Tuning the lattice parameter c of MoSi2 (I4/mmm) by pressure

At which pressure does the lattice parameter c of MoSi2 (I4/mmm) come to 7.6452 Å, within 0.0060 Å? Calculations with LDA in ABINIT are used to answer this. No runs can be made at settings other than 0, 5, 10 and 15 GPa.

At 0 GPa, the first calculation gives 7.7745 Å. The value so far is too high. Since pressure usually shortens the lattice parameters, the next setting is 10 GPa, which gives 7.6841 Å. Fitting a straight line to the last two results puts the target near 14.3 GPa. The run is made at 15 GPa, the nearest available setting, giving 7.6447 Å. This is within the tolerance, and the search ends here.